Which of 10 crystals that contain gadolinium has a maximum atomic spin moment of 6.771 μB, within 0.010 μB? We calculate the maximum atomic spin moment candidate by candidate with PBE in the unnamed plane-wave code.

Before the search starts, we list the volume per atom of each candidate from earlier calculations.

\begin{tabular}{lr}
\hline
candidate & volume per atom (Å³) \\
\hline
GdScSi2 (Amm2) & 20.3 \\
GdScO3 (P3m1) & 13.0 \\
GdZnHgPt (F-43m) & 20.5 \\
GdYAs2 (R-3m) & 25.1 \\
Gd3Sc4InO12 (P3m1) & 12.6 \\
Gd2O3 (P-3m1) & 14.5 \\
GdPdRuSi2 (I-4m2) & 17.0 \\
KGdIr2Se6 (P4/mmm) & 23.9 \\
NdGdV2O6 (P4/mmm) & 11.4 \\
GdAgHgPt (F-43m) & 21.2 \\
\hline
\end{tabular}

Earlier results indicate that, among crystals that contain gadolinium, the maximum atomic spin moment is mostly larger when the volume per atom is larger. We let this guide the search.

1. The first candidate is GdZnHgPt, and its maximum atomic spin moment comes out as 6.957 μB.
2. The result lies above the target. We move to a smaller volume per atom and choose Gd3Sc4InO12 (12.6 Å³), which yields 6.737 μB.
3. From a linear estimate through the last two points, the target lies at a volume per atom of about 13.8 Å³. Gd2O3, at 14.5 Å³, comes closest and returns 6.775 μB.

The value meets the target of 6.771 μB within the tolerance, so this crystal is the one we want.